**Matching a set product of resistivity and mean free path: survey of crystals of space group P4/nmm**

This memo sets out a search among 10 crystals of space group P4/nmm for a product of resistivity and mean free path of 5.98 ×10⁻¹⁶ Ω m² within 0.90 ×10⁻¹⁶ Ω m², calculating one candidate at a time with r2SCAN in the unnamed code.

Earlier calculations give the following values of volume per atom for the candidates.

\begin{tabular}{lr}
\hline
candidate & volume per atom (Å³) \\
\hline
TaV & 15.749 \\
InCu2 & 15.496 \\
NbSiC & 11.892 \\
TiTaSi & 16.517 \\
NiPdGe & 13.495 \\
AgPd & 15.988 \\
TiGeSb & 18.810 \\
ZrTaSi & 18.145 \\
HfTaSi & 17.704 \\
TaSiSb & 18.193 \\
\hline
\end{tabular}

Among crystals of space group P4/nmm, a larger volume per atom has generally gone with a larger product of resistivity and mean free path in earlier results, and the search is steered accordingly. Starting with TiGeSb, the product of resistivity and mean free path comes out at 17.00 ×10⁻¹⁶ Ω m². Being too high, this points towards a smaller volume per atom. The candidate TiTaSi, with a volume per atom of 16.517 Å³, gives 14.24 ×10⁻¹⁶ Ω m². The value exceeds the target. We therefore moved to InCu2, whose volume per atom is smaller at 15.496 Å³, and obtained 6.99 ×10⁻¹⁶ Ω m². Since the value is too high, the search moves to a smaller volume per atom and takes NiPdGe (13.495 Å³), which yields 27.55 ×10⁻¹⁶ Ω m². The result for NiPdGe does not follow the trend with volume per atom, so the volume per atom is clearly not all that counts. Being too high, this points towards a smaller volume per atom. The candidate NbSiC, with a volume per atom of 11.892 Å³, gives 6.15 ×10⁻¹⁶ Ω m². This crystal meets the requirement, and no further candidates need checking.